### Tuning the work function of Rh3Si2 (P-3m1) through the thickness of a film with (0001) faces

We want to find the thickness of a film with (0001) faces at which the work function of Rh3Si2 (P-3m1) reaches 4.34 eV, within 0.01 eV. To answer this, we run revPBE calculations in SIESTA 5.4.2. All structures had first been relaxed with PBEsol, and the calculations were then done on those structures. We are restricted here to a fixed set of settings, namely 5, 10.1, 15.1 and 20.2 Å.

At 20.2 Å, the first calculation yields 4.37 eV. Too high at the first, end-of-range setting. That leaves settings on one side only. The next, 15.1 Å, gives 4.34 eV. That lies close enough to the target of 4.34 eV, and the search is complete after two runs.